Our task is to find, among 10 crystals of space group R-3c that contain oxygen, a crystal whose band gap is 3.42 eV, within 0.10 eV. We use PBEsol in VASP 6.6.1 and calculate one candidate after another. Earlier calculations give us the formation energy of every candidate, listed here:

```
candidate  formation energy (eV/atom)
Fe2O3                          -1.320
SrZrO3                         -3.409
AlInO3                         -2.328
LiZn3SbO6                      -1.473
ScGaO3                         -2.674
ZnCO3                          -1.504
YAlO3                          -3.446
CdPbO3                         -0.828
Ti3O2                          -2.244
Ca4PtO6                        -2.462
```

We can use a trend seen in earlier results for crystals of space group R-3c that contain oxygen. Those with a higher formation energy mostly have a smaller band gap, which tells us where to look.

1. First we calculate YAlO3 and get a band gap of 5.04 eV.
2. The value is above the target. We move to a higher formation energy and pick ScGaO3, with -2.674 eV/atom, which gives 3.13 eV.
3. That is too low, so next we try a crystal with a lower formation energy: SrZrO3, whose formation energy is -3.409 eV/atom. It gives 3.67 eV.

Here the search comes to an end without a hit. To see why, look at the range: based on what we have computed and the rule behind the search, the formation energy should sit between -3.409 eV/atom and -2.674 eV/atom. Every candidate still left lies outside it. Of the crystals we did compute, SrZrO3 came closest, with 3.67 eV.